For TaIn6Mo (P4/mmm), the biaxial strain in the (100) plane was sought at which the volume per atom equalled 21.10 Å³ to within 0.02 Å³. All runs used PBE in Quantum ESPRESSO. Runs were possible only at 0, +0.5, +1 and +1.5 %.

The first run, at +1 %, gave 21.20 Å³. Because stretching a crystal usually gives it more volume, and because the value so far was too high, the search continued with +0.5 %. This run gave 21.09 Å³. This was within the tolerance, and the search ended after two runs.